The uniaxial stress of TiSi2 (Fddd) is to be brought to 1.855 GPa, within 0.300 GPa, by a suitable choice of strain along [100] under uniaxial stress. The calculations use MACE-MPA-0 in MACE. Only the settings -1.5, -0.75, +0.75 and +1.5 % are available for runs.

A first run is made at -0.75 %. It gives -1.708 GPa. Here the value is too low, and more stretching needs more tensile stress. This points to +1.5 % as the next setting, which yields 3.455 GPa. Following a straight line through the last two runs, the target lies near +0.80 %. The next run uses +0.75 %, the nearest setting, and gives 1.757 GPa. The target of 1.855 GPa is met at +0.75 %, with a value of 1.757 GPa, after three runs.